### Exercise: finding a target maximum zone-centre phonon frequency without LO shift among crystals of space group P4mm that contain iridium

In this exercise, the maximum zone-centre phonon frequency without LO shift of 12 crystals of space group P4mm that contain iridium is calculated one candidate at a time, using PBEsol in the unnamed code, until one comes within 8.00 cm⁻¹ of 216.10 cm⁻¹.

Earlier calculations have already provided the bulk modulus for all the candidates, which are listed here.

```
candidate   bulk modulus (GPa)
NbPtIrRu                 285.3
Al3NiPtIr                205.7
Al3NiAgIr                158.2
AlCuIrRu                 232.8
IrRuSiGe                 240.9
PtRhIr2                  333.9
CuAgIrRu                 214.8
TaAlCoIr                 242.6
TiIrRuW                  249.0
Al3NiCuIr                179.3
Ni2Ir2SiGe               248.4
Al3NiRhIr                209.3
```

Among crystals of space group P4mm that contain iridium, a higher bulk modulus has mostly gone with a lower maximum zone-centre phonon frequency without LO shift in earlier results. This helps us decide which candidate to try. We start with Ni2Ir2SiGe. Its maximum zone-centre phonon frequency without LO shift is calculated to be 436.96 cm⁻¹. To bring the value down, we pick a crystal with a higher bulk modulus: PtRhIr2, at 333.9 GPa. This gives 221.58 cm⁻¹. That matches the target of 216.10 cm⁻¹ within the tolerance, and the search is complete after two runs.